The task is set for GaAs (wurtzite). At which thickness of a film with (10-10) faces does its ionisation energy come to 5.10 eV, within 0.02 eV? Calculations with r2SCAN in VASP are used to answer this. Runs are possible only at 3.4, 6.9, 10.3 and 13.7 Å.

The starting point is 10.3 Å. There, 5.13 eV is found. Too high a value is obtained. One run does not show the direction. A second run is therefore made at 6.9 Å, with 5.21 eV.

The last change moved away from the target. So 13.7 Å is tried instead. The result is 5.09 eV. The target of 5.10 eV is therefore reached within the tolerance. The search stops here.